At which thickness of a film with (100) faces does the electron affinity of YAl3N4 (C2/m) reach 2.66 eV, within 0.05 eV? We answer this with PBE calculations in Quantum ESPRESSO. For this question, the workflow performs runs at 4.9, 9.9, 14.8 and 19.8 Å and at no intermediate setting.

We start at 14.8 Å and obtain 2.50 eV.

Too low, and with only one run the right direction is unclear, so we probe 19.8 Å, which returns 2.48 eV.

The last step went the wrong way, so the next run moves to the other side, to 9.9 Å. It gives 2.65 eV.

That is within the tolerance, which ends the search after three runs.